## Determination of the pressure at which V2FeAu (P4/mmm) attains a given density of states near the Fermi level

At what pressure does the density of states near the Fermi level of V2FeAu (P4/mmm) come to 1.33 states/eV per atom? A result within 0.01 states/eV per atom is accepted, and each run is made with PBEsol in VASP. The settings at which a calculation may be performed are restricted to 0, 4, 8, 12 and 16 GPa.

The search is begun at 16 GPa, where 1.31 states/eV per atom is found. A result that is too low was obtained at the extreme setting used first. Hence only the settings on the remaining side need be considered. With 8 GPa, the value 1.35 states/eV per atom is found.

Drawing a straight line through the two most recent results places the target at about 12.0 GPa. The calculation is carried out at 12 GPa, the setting closest to this, giving 1.33 states/eV per atom. Since this lies within the tolerance, no further run is needed.